## Locating a prescribed bulk modulus within crystals that contain yttrium

This section searches 10 crystals that contain yttrium for a bulk modulus of 168 GPa, with a tolerance of 5 GPa. The calculations use PET-OMat-S in UPET 0.3.1 and proceed candidate by candidate. Earlier calculations give the volume per atom of every candidate. These values are collected in the following table.

\begin{tabular}{lrr}
\hline
candidate & structure & volume per atom (Å³) \\
\hline
Y2AlInN4 & P3m1 & 15.90 \\
Y2MgNiAg & Cmmm & 22.48 \\
YAlN2 & P4/mmm & 12.22 \\
Y2O3 & P-4m2 & 15.86 \\
Na5YSe2S2 & P2\_1 & 26.32 \\
Y2In3N5 & I4/mmm & 13.79 \\
YSc2GaN4 & P1 & 12.28 \\
YVO3 & cubic perovskite & 11.77 \\
YNiIr & Imma & 16.70 \\
YScAl2N4 & R3m & 10.75 \\
\hline
\end{tabular}

Among crystals that contain yttrium, a larger volume per atom has in earlier results mostly gone together with a lower bulk modulus. The search draws on this tendency.

Starting with YScAl2N4, we obtain 195 GPa.

The result exceeds the target. We therefore turn to Y2In3N5, whose volume per atom of 13.79 Å³ is larger. Its value is 150 GPa.

A straight line through the last two results puts the target at a volume per atom of about 12.57 Å³. Among the remaining candidates, YSc2GaN4 comes nearest with 12.28 Å³, and it gives 141 GPa.

For YSc2GaN4, the value moved the wrong way. So the volume per atom does not decide the matter alone. The search proceeds. The next candidate, YVO3, has a smaller volume per atom of 11.77 Å³, since the last result was too low. It gives 171 GPa.

The target is reached with YVO3, which gives 171 GPa.